### Maximum zone-centre phonon frequency without LO shift of GaInCu2O4 (C2/m) as a function of pressure

Target: a maximum zone-centre phonon frequency without LO shift of 706.4 cm⁻¹ (within 2.0 cm⁻¹) for GaInCu2O4 (C2/m). The pressure is varied and each setting is calculated with PBEsol in the unnamed code. The entries for this crystal cover 0, 2.5, 5 and 7.5 GPa and no other settings.

At 0 GPa, the starting point, the result is 679.7 cm⁻¹. Because the first run, at the end of the range, gave too low a value, all remaining candidates lie on one side. The next is 5 GPa, with a result of 707.3 cm⁻¹. The result meets the target of 706.4 cm⁻¹ within the tolerance. The search is complete.